The task is to find which of 14 crystals of four elements reaches an effective electron mass of 0.54 mₑ ±0.02 mₑ. Candidates are run one by one with r2SCAN in GPAW. Geometries come from an earlier relaxation with LDA.

Each candidate's band gap, from earlier calculations:

| candidate | band gap (eV) |
|---|---|
| Ba2ZrTiO6 (Fm-3m) | 2.9 |
| RbKIBr (R3m) | 4.7 |
| K2SnAs2S6 (P-3) | 1.7 |
| InCdS2Cl (P2/m) | 1.2 |
| Al2In2As3P (Pm) | 1.3 |
| CsKH2F4 (I422) | 7.4 |
| AlGa2InS6 (R3) | 1.8 |
| Al2In2SbAs3 (Pm) | 1.0 |
| NaAg2PS4 (P-42c) | 1.8 |
| NaAlSeS (R3m) | 2.3 |
| Ga5InAs3P3 (P3m1) | 0.7 |
| ScAlGa2S6 (R3) | 1.4 |
| AlCdS2Cl (P2/m) | 2.0 |
| Ga4Sb2PN (I-4) | 0.8 |

The choice uses a trend from earlier results for crystals of four elements: where the band gap is larger, the effective electron mass is mostly larger too.

First candidate Al2In2SbAs3, result 0.09 mₑ. Fell short. Next, RbKIBr, whose band gap is larger at 4.7 eV, gives 0.35 mₑ. A straight line through the last two results puts the target at a band gap of about 7.4 eV. Closest among those left is CsKH2F4 (7.4 eV), which gives 0.53 mₑ. It matches 0.54 mₑ, which ends the search after three runs.